## Target ionisation energy in films that contain gallium

The aim is to find which of 11 films that contain gallium has an ionisation energy of 5.186 eV, within 0.090 eV. The ionisation energy is calculated for one candidate at a time with RPBE in SIESTA. Geometries come from a prior relaxation with PBEsol. Earlier calculations provide the band gap of all candidates. They are collected in the table below.

| candidate | crystal structure | film | band gap (eV) |
|---|---|---|---|
| GaInAs2(11-20) | R3m | 4.2 Å | 1.8 |
| AlGa2SbAs2(100) | Imm2 | 4.1 Å | 1.2 |
| Ga3As2P(10-10) | P6_3mc | 3.4 Å | 2.0 |
| LiGaTe2(11-20) | R3m | 4.3 Å | 2.4 |
| Ga2O3(100) | C2/m | 11.9 Å | 2.3 |
| AlGaO3(11-20) | R3c | 4.9 Å | 2.1 |
| MgScGaO4(11-20) | R3m | 8.2 Å | 3.2 |
| Al2GaN3(100) | Cmc2_1 | 14.1 Å | 3.0 |
| Ga4InSb5(11-20) | R3m | 4.4 Å | 1.1 |
| NbGaO4(010) | Cmmm | 13.4 Å | 1.9 |
| GaInN2(100) | Pmn2_1 | 8.4 Å | 1.0 |

The choice is guided by earlier results for films that contain gallium: a higher ionisation energy is mostly found where the band gap is larger. Starting with NbGaO4(010), the result is 6.965 eV. The result is too high, so the next candidate has a smaller band gap: GaInN2(100), at 1.0 eV. It gives 5.147 eV. The value falls inside the tolerance. This is the crystal the search was for.